We want to find the biaxial strain in the (0001) plane at which MgZnSe2 (P3m1) has a mean nearest-neighbour distance of 2.4364 Å, to within 0.0006 Å. The calculations are done with LDA in VASP. The runs can only be carried out at the following settings: -1.5, -1, -0.5 and 0 %.

We begin with 0 %, which yields 2.4487 Å. Known from physics: stretching a crystal usually moves its atoms apart. With the current value too high, the search moves to −0.5 % and obtains 2.4447 Å. The last two runs, joined by a straight line, point to roughly −1.54 %. At −1.5 %, the nearest setting available, the result is 2.4366 Å. This lies within the tolerance around the target of 2.4364 Å, so the search ends after three runs.

The table that follows records each run in turn, in the order of execution.

| strain (%) | mean nearest-neighbour distance (Å) |
|---|---|
| 0 | 2.4487 |
| −0.5 | 2.4447 |
| −1.5 | 2.4366 |